Screening crystals that contain zinc for a target Young's modulus

The search covers 9 crystals that contain zinc. Sought: a Young's modulus of 128.50 GPa within 5.00 GPa, calculated with MACE-MPA-0 in MACE 0.3.16, one candidate per run.

Known formation energy per candidate, taken from previous calculations:

| candidate | formation energy (eV/atom) |
|---|---|
| Zr4Zn3SnO12 (Im-3) | -2.58 |
| ZnCuTe2 (P4/mmm) | -0.08 |
| ZnGa2In2CdO8 (Pm) | -1.73 |
| Ca2ZnO3 (P-3m1) | -2.51 |
| Zn2PbS3 (P-3m1) | -0.46 |
| ZnPbCl6 (R-3) | -0.85 |
| MgZn3Si4N8 (P1) | -0.94 |
| La4Zn8AsP3C4 (I4mm) | -0.25 |
| ZnCdFeNi (Pmm2) | 0.16 |

The choice of candidate relies on earlier results for crystals that contain zinc, in which a higher formation energy mostly came with a lower Young's modulus.

1. For Zr4Zn3SnO12, calculated first, the result is 171.97 GPa.
2. Since the value is above the target, ZnGa2In2CdO8 follows, with its higher formation energy of -1.73 eV/atom. It gives 126.45 GPa.

The target was 128.50 GPa, and this crystal meets it. Search stopped after two runs.